PBEsol calculations in VASP locate the strain along [001] under uniaxial stress that gives Cd3Pt3Sn2 (Pm) a density of 12.420 g/cm³, within 0.006 g/cm³. We can run calculations only at 0, +1, +2 and +3 %.

At 0 %, the first run yields 12.551 g/cm³. The current result is too high, and stretching a crystal usually lowers its density. The search therefore tries +2 % next and obtains 12.467 g/cm³.

From the last two runs, a linear estimate gives about +3.1 %. The closest setting is +3 %, and it gives 12.423 g/cm³. That result meets the tolerance, and the search ends after three runs.